The task is to find the biaxial strain in the (001) plane at which Mg2Cd2TeSe3 (Cm) has a density of 4.673 g/cm³, within 0.005 g/cm³. For this, calculations are made with PBE+D3(BJ) in GPAW. Runs are restricted to a fixed set of settings, namely -1.2, 0, +1.2 and +2.4 %.

At 0 %, the first run gives 4.635 g/cm³. A value that is too low has been obtained. As stretching a crystal usually lowers its density, the next run is made at −1.2 %. This run yields 4.674 g/cm³. The target is therefore met within the tolerance, and the search ends here after two runs. For exactly 4.673 g/cm³, a setting of about −1.17 % would be needed, if the runs are interpolated.